We are given 11 crystals of space group Fd-3m and wish to find one whose elastic constant C44 lies within 2 GPa of 64 GPa. The elastic constant C44 is computed for a single candidate at a time, with SevenNet-l3i5 in SevenNet. For each candidate the formation energy has been calculated before, and the values are listed in the table.

| candidate | formation energy (eV/atom) |
|---|---|
| Cd2Ru2O7 | -0.97 |
| SnTe2 | -0.08 |
| Sc2Ti2O7 | -3.18 |
| La2Zr2O7 | -3.47 |
| Sc2Zr2O7 | -3.17 |
| Lu2Zr2O7 | -3.40 |
| Sc2Hf2O7 | -3.34 |
| SnS2 | -0.37 |
| Sc2Sn2O7 | -2.39 |
| Sr2NF | -1.90 |
| SnO2 | -1.45 |

For crystals of space group Fd-3m, earlier results indicate that the elastic constant C44 is mostly lower where the formation energy is higher. We let this steer the search. The first candidate is La2Zr2O7, whose elastic constant C44 comes out at 80 GPa. To bring the value down, we move to Sc2Sn2O7, whose formation energy of -2.39 eV/atom is higher. Its result is 61 GPa. Since the value is too low, we choose Sc2Zr2O7, with a lower formation energy of -3.17 eV/atom, and obtain 51 GPa. Contrary to the rule of thumb, Sc2Zr2O7 takes us further from the target. Clearly the formation energy does not settle the matter alone, and we continue. Since the value is too low, we choose Lu2Zr2O7, with a lower formation energy of -3.40 eV/atom, and obtain 72 GPa. From a linear estimate, a formation energy of about -3.31 eV/atom should hit the target. Of the remaining crystals, Sc2Hf2O7 is closest at -3.34 eV/atom, and its result is 64 GPa. With this result we have found the crystal sought, and the search ends.